## Finding the strain along [110] under uniaxial stress that gives Si7C (P-4m2) a chosen transverse strain

Calculations with MACE-MPA-0 in MACE are used to find out at which strain along [110] under uniaxial stress the transverse strain of Si7C (P-4m2) equals −0.90 %, within 0.09 %. Only the following settings are available for runs: -3, -1.5, +1.5 and +3 %.

The first run, at +1.5 %, gives −0.47 %. The value so far is too high. Since a crystal that is stretched in one direction usually shrinks across it, the next setting should be +3 %. The run at +3 % gives −0.94 %. We have reached the target of −0.90 % within the tolerance, which ends the search. For the exact value of −0.90 %, interpolation between the runs gives a setting of about +2.87 %.